**Computational screening of crystals that contain arsenic by shear modulus**

Among 8 crystals that contain arsenic, we search for one with a shear modulus of 33.0 GPa within 0.7 GPa. Candidates are computed one by one using MACE-MPA-0 in MACE.

For each candidate, the mean nearest-neighbour distance from earlier calculations is shown below.

| candidate | mean nearest-neighbour distance (Å) |
|---|---|
| Ga2In2AsP3 (Cmm2) | 2.4692 |
| Al2In2Sb3As (Cmm2) | 2.6372 |
| Ca4SnAs (I4mm) | 3.1283 |
| Al3Ga5As4P4 (R3m) | 2.4187 |
| Al2GaIn2As5 (Cm) | 2.5182 |
| GaB5Sb5As (Cm) | 2.2628 |
| Al2GaB3As6 (P3m1) | 2.2138 |
| ZnIrAs2 (R3m) | 2.3983 |

Among crystals that contain arsenic, a larger mean nearest-neighbour distance has mostly gone with a lower shear modulus in earlier results. The choice of candidates follows this trend.

We begin with Al3Ga5As4P4, obtaining 39.6 GPa. A larger mean nearest-neighbour distance is needed, and Al2In2Sb3As (2.6372 Å) is calculated next, returning 21.4 GPa. Following a straight line through the last two results points to a mean nearest-neighbour distance of roughly 2.4979 Å. The nearest candidate, Al2GaIn2As5 with 2.5182 Å, gives 26.8 GPa. Since the value is too low, Ga2In2AsP3 is tried next, having a smaller mean nearest-neighbour distance of 2.4692 Å. It yields 32.6 GPa. With this, the crystal sought is found after four runs.